### A search among crystals of space group P222_1 for a given lattice parameter a

Among 8 crystals of space group P222_1, we look for a lattice parameter a of 5.76 Å, within 0.05 Å, and run r2SCAN in the unnamed plane-wave code on one candidate at a time.

The following table lists the mean atomic mass, known beforehand for every candidate.

```
candidate   mean atomic mass (u)
AlInAg2Te4                 108.5
GaInAg2Se4                  89.5
GaInSbP                     84.3
GaInSbAs                    95.3
AlGaAsN                     46.4
AlGaSbP                     62.4
AlGaSbN                     58.1
AlGaPN                      35.4
```

The search draws on earlier results for crystals of space group P222_1, in which the lattice parameter a is mostly larger where the mean atomic mass is higher.

Our first calculation, on AlGaPN, returns 4.93 Å. The value falls short, so we move to AlGaSbP, with a higher mean atomic mass of 62.4 u. It returns 5.79 Å. With this result the search finds its crystal and stops after two runs.